### Crystals that contain platinum screened for a given maximum atomic spin moment

The task was to find which of 11 crystals that contain platinum had a maximum atomic spin moment of 3.2 μB, within 0.1 μB. The maximum atomic spin moment was calculated with optB86b-vdW in VASP for one candidate at a time.

Before the search began, we collected the mean nearest-neighbour distance of each candidate from earlier calculations, as shown in the table.

| candidate | structure | mean nearest-neighbour distance (Å) |
|---|---|---|
| FeNiPt | P3m1 | 2.5275 |
| FeNiPdPt | Pmmm | 2.6380 |
| Co3Pt | Cu3Au type | 2.5655 |
| MnNiPdPt | Pmmm | 2.6520 |
| Ni3Pt | Cu3Au type | 2.5653 |
| MnFePt6 | P4/mmm | 2.7442 |
| FePt3 | Cu3Au type | 2.7483 |
| CoNiPdPt | Pmmm | 2.6148 |
| CoPt | WC type | 2.6278 |
| Mn3Pt | Cu3Au type | 2.5558 |
| Fe2PdPt | P4/mmm | 2.6655 |

Among crystals that contain platinum, earlier results indicated that the maximum atomic spin moment was mostly larger where the mean nearest-neighbour distance was larger. The search was guided by this. The calculation for the first candidate, MnNiPdPt, gave 3.6 μB. With the result too high, we chose CoNiPdPt, whose mean nearest-neighbour distance of 2.6148 Å was smaller. Its calculation gave 1.9 μB. A linear estimate from the last two results placed the target near a mean nearest-neighbour distance of 2.6432 Å. The closest remaining candidate was FeNiPdPt (2.6380 Å), which gave 3.1 μB. This crystal met the requirement, and no further candidates were checked.